# Biaxial strain in the (001) plane as a control on the Drude plasma energy of LuAu (CsCl type)

The aim here is to find the biaxial strain in the (001) plane at which LuAu (CsCl type) attains a Drude plasma energy of 5.86 eV, to within 0.01 eV. The Drude plasma energy is computed with PBEsol in the unnamed plane-wave code. No settings other than -1.5, 0, +1.5 and +3 % were considered in the runs.

At 0 %, the initial run returns 5.90 eV. The value is too high, but with only one point the direction is unclear. A run at −1.5 % gives 5.95 eV. The last two runs, joined by a straight line, point to roughly +1.2 %. At +1.5 %, the closest setting available, the value is 5.86 eV. The value falls within the tolerance, and the search stops here, having used three runs.

The runs discussed so far are gathered below, arranged in the sequence in which they were performed.

```
strain (%)	Drude plasma energy (eV)
0	5.90
-1.5	5.95
1.5	5.86
```